Suppose we want the mean nearest-neighbour distance of CdSiGe2Te5 (P3m1) to be 2.8592 Å, within 0.0010 Å. At which biaxial strain in the (0001) plane does this happen? We find out through calculations with LDA, run in SIESTA. Only -2.4, -1.6, -0.8 and 0 % are available as settings for the runs, and any answer must be chosen from among them.

The first run is made at -1.6 % and gives a value of 2.8491 Å. Because the current value is too low, we need to push it the other way. Here a basic physical fact helps: stretching a crystal usually moves its atoms apart. Following it, we choose 0 % and obtain 2.8626 Å.

The target is bracketed by the runs at -1.6 % and 0 %. A run at -0.8 %, between them, gives 2.8561 Å. The target 2.8592 Å lies between the results for -0.8 % and 0 %, which are neighbouring settings, yet neither result falls within the tolerance. The closer of the two is -0.8 %, with 2.8561 Å. A straight line between the two results would reach the target at about -0.42 %.